## Target change in volume per atom of TiSi2O6 (C2) and the corresponding pressure

The question is at which pressure the change in volume per atom of TiSi2O6 (C2) comes to -15.4 %, within 0.7 %. It was answered by calculations with PBE using Quantum ESPRESSO 7.5. Runs are restricted to the settings 2.5, 5, 7.5 and 10 GPa.

The first run, at 10 GPa, gave -23.1 %. With the first run placed at the end of the range and its value found to be too low, the settings on one side were excluded. The calculation at 5 GPa followed and gave -15.4 %. This result is within the tolerance, so the search was concluded.